The task is to find which of 11 crystals of space group I4/mmm has a maximum zone-centre phonon frequency without LO shift of 672.0 cm⁻¹, within 20.0 cm⁻¹. The maximum zone-centre phonon frequency without LO shift is calculated with PBE in SIESTA 5.4.2, one candidate at a time.

Earlier calculations give the mean nearest-neighbour distance of every candidate. These values are collected in the following table.

| candidate | mean nearest-neighbour distance (Å) |
|---|---|
| LaRu2As2 | 2.6372 |
| Hf2Cd | 3.0671 |
| Sc2GaN3 | 2.1895 |
| Zr2Cd | 3.0817 |
| WSi2 | 2.6206 |
| Al2Mo | 2.6992 |
| Si2Bi2O | 2.1548 |
| ZnCd2 | 2.9685 |
| Ti2Cd | 2.8338 |
| Sr4Sb2O | 2.8689 |
| Ca2ZnN2 | 2.0796 |

In earlier results for crystals of space group I4/mmm, the crystals whose mean nearest-neighbour distance is larger mostly have a maximum zone-centre phonon frequency without LO shift that is lower. This trend guides the choice.

Starting with Ti2Cd, we find a maximum zone-centre phonon frequency without LO shift of 274.8 cm⁻¹. This is too low, so the next candidate should have a smaller mean nearest-neighbour distance: Sc2GaN3, with a mean nearest-neighbour distance of 2.1895 Å. It gives 618.6 cm⁻¹. A linear estimate from the last two results places the target near a mean nearest-neighbour distance of 2.0894 Å. The closest candidate left is Ca2ZnN2, with 2.0796 Å. It yields 666.4 cm⁻¹. Since the result is within the tolerance, the search has found its crystal.